Candidate search for a given entropy at 298 K among crystals that contain sulfur

Search among 11 crystals that contain sulfur for an entropy at 298 K of 40 J/(K·mol of atoms), within 1 J/(K·mol of atoms). Method: PET-OMAD-S in UPET, one candidate per run. Earlier calculations give the following values of mean nearest-neighbour distance for the candidates.

```json
[
  {"candidate": "SrCaS2 (P4/mmm)", "mean nearest-neighbour distance (Å)": 2.907},
  {"candidate": "BeHgS2 (P-4m2)", "mean nearest-neighbour distance (Å)": 2.234},
  {"candidate": "Cd2SeS (P-4m2)", "mean nearest-neighbour distance (Å)": 2.557},
  {"candidate": "SnS2 (Fd-3m)", "mean nearest-neighbour distance (Å)": 2.573},
  {"candidate": "Li4SeS (P4/mmm)", "mean nearest-neighbour distance (Å)": 2.491},
  {"candidate": "AlGaCdS4 (I-4)", "mean nearest-neighbour distance (Å)": 2.304},
  {"candidate": "MgZn2Se2S (I-4m2)", "mean nearest-neighbour distance (Å)": 2.413},
  {"candidate": "YTaS4 (P2/c)", "mean nearest-neighbour distance (Å)": 2.429},
  {"candidate": "CdSO4 (Cmcm)", "mean nearest-neighbour distance (Å)": 1.612},
  {"candidate": "Cd2SnS3 (P-3m1)", "mean nearest-neighbour distance (Å)": 2.738},
  {"candidate": "Bi4S3 (R-3m)", "mean nearest-neighbour distance (Å)": 2.866}
]
```

The choice relies on earlier results for crystals that contain sulfur: where the mean nearest-neighbour distance is larger, the entropy at 298 K is mostly higher.

Candidate 1, AlGaCdS4: entropy at 298 K 29 J/(K·mol of atoms). That is too low. Next comes a crystal with a larger mean nearest-neighbour distance: Bi4S3, at 2.866 Å. It gives 45 J/(K·mol of atoms). From a straight line through the last two points, the target corresponds to a mean nearest-neighbour distance of about 2.690 Å. Cd2SnS3, at 2.738 Å, comes nearest among those left and yields 40 J/(K·mol of atoms). With a target of 40 J/(K·mol of atoms), this crystal meets the criterion, and no further crystals are needed.